We searched among 12 crystals of two elements for one with a density of 12.31 g/cm³, within 0.10 g/cm³, calculating the density of one candidate at a time with SCAN in GPAW 26.7.0. Before any runs were made, the mean atomic mass of every candidate was available, and the table listed it.

| candidate | mean atomic mass (u) |
|---|---|
| CuO (NiAs type) | 39.77 |
| BN (wurtzite) | 12.41 |
| SiC (P6_3mc) | 20.05 |
| AlO (CsCl type) | 21.49 |
| CdSe (wurtzite) | 95.69 |
| GaN (wurtzite) | 41.87 |
| SnSe2 (CdI2 type) | 92.22 |
| WCl6 (R-3) | 56.65 |
| NbW (rock salt) | 138.37 |
| ZnO (wurtzite) | 40.69 |
| ZnS (wurtzite) | 48.72 |
| FeSi2 (P4/mmm) | 37.34 |

The choice was guided by earlier results for crystals of two elements: among them, a higher mean atomic mass mostly came with a higher density. The first candidate was CdSe, whose density came out as 5.56 g/cm³. The value lay below the target, so the search moved to a higher mean atomic mass. For NbW, with 138.37 u, the calculation gave 12.29 g/cm³. This crystal met the target within the tolerance, and the search ended after two runs.